This section looks for a crystal among 9 crystals that contain gallium whose minimum direct gap is 0.78 eV, give or take 0.04 eV. Candidates are calculated one by one with PBEsol in Quantum ESPRESSO. The crystal structures had been relaxed beforehand with r2SCAN. Each candidate's mean atomic mass is known in advance, as the following table shows.

| candidate | structure | mean atomic mass (u) |
|---|---|---|
| GaAlSb2 | P3m1 | 85.1 |
| GaCdS2Cl | P2/m | 56.3 |
| AlGa2As2P | Pm | 57.9 |
| ScGaIn2N4 | Cm | 50.0 |
| GaAgSe2 | I-42d | 83.9 |
| Al5Ga3As8 | P3m1 | 59.0 |
| GaP | wurtzite | 50.3 |
| AlGa2SbAs2 | Pm | 73.0 |
| GaAlAs2 | P3m1 | 61.6 |

Looking at earlier results for crystals that contain gallium, a higher mean atomic mass usually comes with a smaller minimum direct gap. The search makes use of this.

First up is Al5Ga3As8, which gives 0.85 eV. Since the result is above the target, the next candidate should have a higher mean atomic mass. We pick GaAlAs2 (61.6 u), which gives 0.80 eV. That makes it the crystal the search was after, and it ends after two runs.